Runs at different values of the biaxial strain in the (010) plane were performed with MACE-MPA-0 in MACE in order to bring the mean nearest-neighbour distance of Si5GeN8 (Pm) to 1.7674 Å, within 0.0010 Å. The settings accessible to the calculations are restricted to 0, +0.8, +1.6 and +2.4 %.

The first calculation, at 0 %, gives 1.7473 Å. It is known that stretching a crystal usually moves its atoms apart. With the value so far too low, +0.8 % was therefore calculated next, giving 1.7549 Å. Assuming a linear dependence between the last two points, the target would be reached at about +2.12 %. At +2.4 %, the nearest setting available, 1.7675 Å is obtained. The result therefore agrees with the target of 1.7674 Å within the tolerance, so no further runs were made. In total, three runs were required.